**Screening hafnium vacancies in crystals that contain nitrogen by defect formation energy**

Among 12 hafnium vacancies in crystals that contain nitrogen, we look for one with a defect formation energy of 4.253 eV ± 0.100 eV. Candidates are calculated one by one with PBE in Quantum ESPRESSO 7.5. Known maximum shifts of a host atom of the candidates, from earlier calculations:

| candidate | crystal structure | defect | max. shift of a host atom (Å) |
|---|---|---|---|
| HfNbCN | R3m | Hf vacancy, cell of 27 atoms | 0.17 |
| HfTiCN | R3m | Hf vacancy, cell of 27 atoms | 0.11 |
| Hf2TiCN2 | P3m1 | Hf vacancy (next to 3 C and 3 N), cell of 23 atoms | 0.11 |
| HfN | rock salt | Hf vacancy, cell of 31 atoms | 0.06 |
| HfTi3N4 | R-3m | Hf vacancy, cell of 31 atoms | 0.08 |
| Zr2HfN3 | I4/mmm | Hf vacancy, cell of 29 atoms | 0.14 |
| Hf3CN2 | P-3m1 | Hf vacancy (next to 3 C and 3 N), +0.8% biaxial strain in the (0001) plane, cell of 23 atoms | 0.13 |
| HfTi2NbN4 | P3m1 | Hf vacancy, cell of 31 atoms | 0.06 |
| Zr2HfCN2 | P3m1 | Hf vacancy, cell of 23 atoms | 0.14 |
| Hf2Ti2CN3 | Pmm2 | Hf vacancy (site 1 of 2), cell of 31 atoms | 0.16 |
| ZrHf2TiN4 | Pmm2 | Hf vacancy (site 1 of 2), cell of 31 atoms | 0.10 |
| Hf5SiN8 | F-43m | Hf vacancy (4-fold site), cell of 27 atoms | 0.12 |

Guide: among hafnium vacancies in crystals that contain nitrogen, earlier results link a larger maximum shift of a host atom with a higher defect formation energy in most cases.

First candidate: the Hf vacancy in HfN, with -1.668 eV.

To raise the result, the next crystal has a larger maximum shift of a host atom: the Hf vacancy in Hf3CN2, 0.13 Å, giving 4.306 eV.

The search is over: this is the crystal sought. Total: two runs.